Which of 9 films with (11-20) faces has an electron affinity of 3.4 eV, within 0.1 eV? We calculate the electron affinity for one candidate at a time with PBE in VASP. Earlier calculations give the band gap for every candidate. These values are collected in the following table.

```
candidate            crystal structure    film  band gap (eV)
GaBSb2(11-20)                      R3m   8.1 Å          0.298
Sr2H3I(11-20)                    P-3m1  10.6 Å          2.364
Al2In3Sb3As2(11-20)                R3m   4.4 Å          1.366
Mg4CdSe5(11-20)                    R3m   8.5 Å          2.266
AlGa2As3(11-20)                   P3m1   6.1 Å          0.346
AlB2P3(11-20)                     P3m1   6.8 Å          0.695
Pb5SeS4(11-20)                    R-3m   8.6 Å          1.345
LiBiO3(11-20)                     R-3c   5.5 Å          0.420
Sn3TeSe2(11-20)                  P-3m1   8.7 Å          0.760
```

The search is guided by earlier results for films with (11-20) faces: where the band gap is larger, the electron affinity is mostly smaller.

First we calculate Sn3TeSe2(11-20): the electron affinity is 3.9 eV. We need a lower value and therefore a larger band gap. The next candidate, Pb5SeS4(11-20) (1.345 eV), yields 3.3 eV. This is the crystal the search was looking for.